**Strain along [110] under uniaxial stress and the band gap of AlP (zinc blende)**

This section asks one question. What strain along [110] under uniaxial stress gives AlP (zinc blende) a band gap of 1.85 eV, within 0.01 eV? Runs with r2SCAN in the unnamed plane-wave code settle it. Only the settings 0, +1.2, +2.4 and +3.6 % are available for runs.

The search begins at 0 %, with a result of 1.93 eV. The search started from an extreme setting. That run gave a value that was too high. All remaining settings therefore lie on one side. The next choice was +2.4 %, which gave 1.76 eV. Drawing a straight line through the last two results gives about +1.1 %. The run at +1.2 %, the nearest setting, yields 1.85 eV. The value falls within the tolerance. The search took three runs in all.